Target: a surface energy of 0.90 J/m², within 0.08 J/m², among 14 films with (0001) faces. Candidates are calculated sequentially with PBE in SIESTA 5.4.2. Each candidate's mean nearest-neighbour distance has already been calculated. The values are summarised in the table below.

```
candidate     crystal structure    film  mean nearest-neighbour distance (Å)
Si3N4(0001)              P6_3/m   7.3 Å                                 1.70
YOF(0001)                  R-3m   6.3 Å                                 2.31
Cu(0001)                    hcp  12.3 Å                                 2.55
Lu(0001)                    hcp  13.7 Å                                 3.36
Ti2O3(0001)                R-3c   9.3 Å                                 1.95
Li3Sb(0001)            P6_3/mmc  16.7 Å                                 2.70
Zr3N2(0001)                R-3c   7.8 Å                                 2.16
Rh3W(0001)             P6_3/mmc   4.3 Å                                 2.53
CuAu2(0001)               P-3m1  20.1 Å                                 2.69
Ni3S2(0001)                 R32   4.7 Å                                 2.21
In2Se3(0001)               R-3c  12.6 Å                                 2.76
Al(0001)               P6_3/mmc  11.6 Å                                 2.84
Mg3Au(0001)            P6_3/mmc  12.8 Å                                 2.78
Sn3N4(0001)              P6_3/m   5.2 Å                                 2.06
```

Among films with (0001) faces, a larger mean nearest-neighbour distance has mostly gone with a lower surface energy in earlier results. The search uses this to decide which candidate to try.

For the first candidate, Ni3S2(0001), the result is 1.40 J/m². As the value exceeds the target, a crystal with a larger mean nearest-neighbour distance is chosen next. This is Cu(0001), at 2.55 Å, and the result is 1.67 J/m². The rule of thumb fails for Cu(0001), whose result lies further from the target. The mean nearest-neighbour distance alone does not decide the outcome, and the search carries on. Since the value is too high, Al(0001) is tried next because of its larger mean nearest-neighbour distance of 2.84 Å. Its result is 0.89 J/m². As this falls within the tolerance, the search ends with this crystal after three runs.